The question is which pressure brings the lattice parameter a of TaWAs2Cl2 (P-6m2) to 3.0317 Å, within 0.0040 Å. Calculations with optB88-vdW in CP2K 2026.2 answer it. Runs are possible only at 0, 2, 4, 6 and 8 GPa.

At 0 GPa, the first result is 3.0709 Å. So far the result is too high. Since pressure usually shortens the lattice parameters, the next setting is 2 GPa. It gave 3.0498 Å. Fitting a straight line to the last two points puts the target at about 3.7 GPa. The run at 4 GPa, the nearest option, gives 3.0317 Å. This matches the target within the tolerance. The search ends here.